Target: a maximum atomic spin moment of 1.54 μB for CrWO4 (P-42_1m), within 0.03 μB. Variable: biaxial strain in the (110) plane. Method: PBEsol in Quantum ESPRESSO 7.5. Runs can be made only at -1.5, 0, +1.5 and +3 %. Settings in between cannot be run.

The first run is at 0 %. It gives 1.33 μB. This is too low. One run does not show the direction. A second run at +1.5 % gives 1.46 μB. From the last two runs, a straight line puts the target at about +2.4 %. At +3 % the value is 1.60 μB. The search ends without a match. The target 1.54 μB falls between the results for +1.5 % and +3 %, two neighbouring settings. Neither lies within the tolerance. +3 % comes closest, at 1.60 μB. Linear interpolation puts the target near +2.4 %.